Looking among 15 point defects in crystals that contain cadmium for a defect formation energy of 5.961 eV within 0.200 eV. Defect formation energy is calculated for one candidate at a time, with r2SCAN+D3(BJ)-ATM in the unnamed code. From earlier calculations, the candidates have the following maximum shifts of a host atom.

```
candidate    crystal structure                                                       defect  max. shift of a host atom (Å)
Zn5CdTeSe5                  Cm                            Se interstitial, cell of 37 atoms                            1.0
CdHg2Te2Se                P3m1                                 Cd vacancy, cell of 23 atoms                            0.3
CdO                   P4_2/mnm                             O interstitial, cell of 33 atoms                            0.9
CdS                zinc blende                             H interstitial, cell of 33 atoms                            0.4
ScInCdO4                   R3m                                 Cd vacancy, cell of 48 atoms                            0.1
BeCd3Se2S2                Cmm2                             F interstitial, cell of 33 atoms                            2.0
Cd3Hg2Se2S3                R3m           Hg-on-Se antisite (next to 4 Hg), cell of 40 atoms                            0.6
Zn5Cd2Se2S5                R3m                   Zn vacancy (site 1 of 5), cell of 41 atoms                            0.3
Zn2Cd3Te3S2                R3m                             H interstitial, cell of 31 atoms                            0.6
Zn2CdO3                 P6_3mc          O vacancy (next to 3 Cd and 1 Zn), cell of 47 atoms                            0.3
MgCdSeS                   P3m1                           Se-on-S antisite, cell of 36 atoms                            0.1
Cd2Hg2Te3Se                R3m  Te-on-Hg antisite (next to 3 Se and 1 Te), cell of 32 atoms                            0.3
Al4CdP4Se                  R3m             P-on-Al antisite (site 1 of 4), cell of 40 atoms                            0.1
Ga4CdO7                   C2/c                             O interstitial, cell of 25 atoms                            0.8
BaCdPF                  P4/nmm                                  F vacancy, cell of 31 atoms                            0.1
```

The choice is guided by earlier results for point defects in crystals that contain cadmium: where the maximum shift of a host atom is larger, the defect formation energy is mostly lower.

The first candidate, the Te-on-Hg antisite in Cd2Hg2Te3Se, gives 1.678 eV. The value lies below the target, and a candidate with a smaller maximum shift of a host atom is taken: the Cd vacancy in ScInCdO4 (0.1 Å), which gives 6.101 eV. This crystal lies within tolerance of the target, and the search is complete.